We search for the biaxial strain in its plane at which the band gap of PtSn2Se4S2 (single layer) reaches 1.770 eV within 0.010 eV, computing each run with GLLB-SC in GPAW 26.7.0. Before these calculations, we relax the crystal structures with PBEsol. The setup permits runs at 0, +0.8, +1.6 and +3.2 %. No intermediate or further settings enter the calculation.

At +1.6 %, the first calculation yields 1.905 eV.

The result exceeds the target. We test +0.8 % to learn which way the value moves and get 1.836 eV.

From a linear estimate through the last two points, the target lies at about +0.03 %. At the nearest setting, 0 %, we find 1.765 eV.

This lies within the tolerance, and the search ends after three runs.